At what biaxial strain in the (100) plane does ZnSi2SnO6 (C2/c) have an effective electron mass of 1.10 mₑ, within 0.01 mₑ? PBEsol runs in VASP 6.6.1 are used to find out. At 0, +0.75, +1.5 and +2.25 % a run is possible, and at no other setting.

Starting at +2.25 % yields 1.01 mₑ. Run one took an extreme setting and fell short. Settings on one side are all that is left. Trying +0.75 % gives 1.05 mₑ. The last step went the right way but not far enough. Next comes 0 %, further on. It gives 1.09 mₑ. Here the search ends, since the result is within the tolerance.

The table gives every run, in order of execution.

| strain (%) | electron mass (mₑ) |
|---|---|
| 2.25 | 1.01 |
| 0.75 | 1.05 |
| 0 | 1.09 |